The question is which share of In replaced by Ga gives InSb (zinc blende) a volume per atom of 35.2 Å³, within 0.3 Å³. Runs at several settings with PBE in SIESTA 5.4.2 answer it. For reference, the available settings are 0, 25, 50, 75 and 100 %, and no others.

The search starts at 50 %, with a result of 33.7 Å³.

Since the result is too low and the direction is not yet known, the next run is at 75 %. It yields 32.1 Å³.

The last two points define a straight line that meets the target at about 27 %. At 25 %, the closest available setting, the value is 35.3 Å³.

The value of 35.3 Å³ at 25 % is close enough to 35.2 Å³, so the search ends here after three runs.